## Tuning the lattice parameter a of SnS2 (CdI2 type) by share of Sn replaced by Pt

At which share of Sn replaced by Pt does the lattice parameter a of SnS2 (CdI2 type) reach 3.64 Å, within 0.01 Å? We answered this with calculations using PET-MAD-S 1.6+D3(BJ) in UPET 0.3.1. Calculations are available only at 0, 25, 50, 75 and 100 %, so the answer is limited to these settings.

At 0 %, the starting point, the result is 3.66 Å. With the first run at an extreme setting giving too high a value, there was only one way to go, and 50 % was run next, giving 3.61 Å. A straight line through the last two runs reaches the target at about 20 %. The nearest available setting is 25 %, which gives 3.64 Å. With this the target of 3.64 Å is met within the tolerance, and the search is complete.